The problem is to find the pressure at which the lattice thermal conductivity at 300 K of InP (zinc blende) reaches 62 W/(m K), within 1 W/(m K). Calculations with PBEsol in Quantum ESPRESSO 7.5 are used to answer it. The search is restricted to the settings at which runs can be performed, namely 0, 2, 4 and 6 GPa.

Starting at 0 GPa, we obtain 66 W/(m K). The first run was made at the extreme setting, and the value obtained is too high. Only settings on one side remain, so 4 GPa is taken next. It gives 54 W/(m K). Drawing a straight line through the two most recent points, we expect the target at roughly 1.3 GPa. The closest setting we can use is 2 GPa. It gives 62 W/(m K). This lies within the tolerance of the target, and the search ends here after three runs.